To find the biaxial strain in the (001) plane at which the band gap of SiGe2SnO8 (P2/m) comes to 1.850 eV within 0.010 eV, we ran RPBE calculations in GPAW. All calculations started from structures that had been relaxed with PBEsol. Only the settings -1, -0.5, 0, +0.5 and +1 % were available for the runs.

Starting at +1 %, we obtained 1.710 eV.

After the first run at the end of the range gave too low a value, the only settings left were on one side of it. We ran +0.5 % next. The result was 1.776 eV.

The last two runs, joined by a straight line, pointed to about -0.06 %. The next run was at 0 %, the nearest available setting, and gave 1.844 eV.

With that, the target was met and the search was closed.